We search 10 crystals of space group Cm for one with a band gap of 0.4 eV. A deviation of up to 0.1 eV is accepted. Each candidate is calculated in turn with WC in SIESTA. Earlier calculations give the formation energy of each candidate. The table lists them.

| candidate | formation energy (eV/atom) |
|---|---|
| AlGa3P2N2 | -0.385 |
| TaNbN2 | -1.533 |
| Si5Ge6Pb | 0.100 |
| Zn4Hg4Se3S5 | -0.557 |
| Ga6Sb5As | -0.138 |
| AlGa4InAs5P | -0.331 |
| Al2Ga3InAs6 | -0.341 |
| Mg3CdSe2S2 | -1.166 |
| MgZnSiO4 | -2.316 |
| Al3Ga3AsP5 | -0.481 |

Earlier results for crystals of space group Cm show a pattern. Those with a higher formation energy mostly have a smaller band gap. This guides our choice among them.

The first crystal tried is Ga6Sb5As. The result is 0.0 eV. This result is too low. A crystal with a lower formation energy is tried next. That is Al3Ga3AsP5, with a formation energy of -0.481 eV/atom. It gives 1.4 eV. Drawing a straight line through the two latest results gives a formation energy of about -0.236 eV/atom. The nearest candidate left is AlGa4InAs5P, with a formation energy of -0.331 eV/atom. Its result is 0.5 eV. AlGa4InAs5P gives 0.5 eV, which is close enough to 0.4 eV. The search took three runs.